At which pressure does the density of Cu3SeO2 (P-6m2) reach 6.52 g/cm³, within 0.02 g/cm³? Calculations with PET-MAD-S 1.6 in UPET answer this. Calculations are available only at 0, 2.5, 5 and 7.5 GPa.

The first result, at 0 GPa, is 6.14 g/cm³. So far the result is too low, and pressure raises the density. The search therefore continues with 2.5 GPa, giving 6.28 g/cm³. The last two runs, joined by a straight line, point to about 6.8 GPa. At 7.5 GPa, the nearest available setting, the value is 6.53 g/cm³. The result is within the tolerance, and no further run is needed.